This section reports on a search for the share of S replaced by O at which ZrHfSeS5 (single layer) attains a mean nearest-neighbour distance of 2.38 Å, with a tolerance of 0.02 Å. All runs use PBE in Quantum ESPRESSO 7.5. The runs are restricted to 0, 40, 60, 80 and 100 %, and no other settings are available.

The initial run was made at 80 % and produced 2.01 Å.

To determine the direction of change, given that the value is too low, a second run was made at 60 %. It produced 2.02 Å.

As the last step did not go far enough, though in the right direction, the next setting was 40 %. It produced 2.12 Å.

The direction of the last step was correct, but its size was not sufficient. Proceeding further to 0 % gave 2.39 Å.

This value agrees with the target of 2.38 Å within the tolerance, and the search ends here.

An interpolation between the runs indicates that a value of exactly 2.38 Å corresponds to roughly 1.5 %.